Matching a required pressure of Sc (diamond) through the volume per atom

I wanted to know at which volume per atom the pressure of Sc (diamond) would come to -0.4 GPa, within 0.1 GPa. This was worked out with LDA calculations in the unnamed code. Calculations could be done only for the settings 24.819, 25.898, 28.056, 29.136, 30.214 and 30.918 Å³, and no values between or beyond these were available.

I started at 25.898 Å³, which gave 0.3 GPa. At this point the value was too high. From physics, a smaller volume means a higher pressure. Following this, 30.214 Å³ was run next and gave -1.2 GPa. A linear estimate from the last two runs put the target at about 27.91 Å³. The closest setting available was 28.056 Å³, and the run there gave -0.4 GPa. The result was within the tolerance, and the search ended here after three runs.